### Finding the strain along [001] under uniaxial stress that gives KTaO3 (cubic perovskite) a target volume per atom

This work finds, by PBEsol calculations with VASP 6.6.1, the strain along [001] under uniaxial stress for which the volume per atom of KTaO3 (cubic perovskite) equals 12.559 Å³ to within 0.020 Å³. The accessible settings are limited to -4.5, -3, -1.5 and 0 %.

Initially, at -4.5 %, the value is 12.308 Å³. At this stage the result is too low. It is known that stretching a crystal usually gives it more volume. The search therefore moves to -1.5 %, which yields 12.572 Å³. Agreement with the target of 12.559 Å³ is within the tolerance, which concludes the search after two runs.